**The mean nearest-neighbour distance of MgZn2O3 (C2/m) as a function of the biaxial strain in the (001) plane**

The aim of this part is to find the biaxial strain in the (001) plane at which the mean nearest-neighbour distance of MgZn2O3 (C2/m) reaches 2.095 Å, to within 0.001 Å, using rigid-ion Morse calculations in LAMMPS. Only the settings -1.5, -0.75, 0, +0.75 and +1.5 % were available for the runs.

At 0 %, the first calculation gives 2.089 Å. It is known that stretching a crystal usually moves its atoms apart. As the current value was too low, this pointed towards +1.5 %, and that run returned 2.103 Å.

From a linear estimate based on the last two runs, the target should be reached at about +0.64 %. Running at the nearest available setting, +0.75 %, gives 2.096 Å. As this falls within the allowed deviation from 2.095 Å, the search stopped here, having taken three runs in total.